Using r2SCAN+D3(BJ) in the unnamed code, we look for the biaxial strain in the (0001) plane that gives Zr2Hf3Se7S3 (P3m1) an in-plane stress of 1.06 GPa, within 0.20 GPa. We are restricted to the settings -1.5, -0.75, +0.75 and +1.5 %, since these are the only ones for which calculations can be run.

The first run, at +1.5 %, gives 2.16 GPa. It helps here to recall that more stretching needs more tensile stress. The value obtained so far is too high, so the next run uses -0.75 %, on the side this indicates, and yields -1.19 GPa.

The last two runs, joined by a straight line, point to roughly +0.76 %. At +0.75 %, the nearest available setting, the result is 1.10 GPa. This lies within the tolerance of the target, so the search ends after three runs.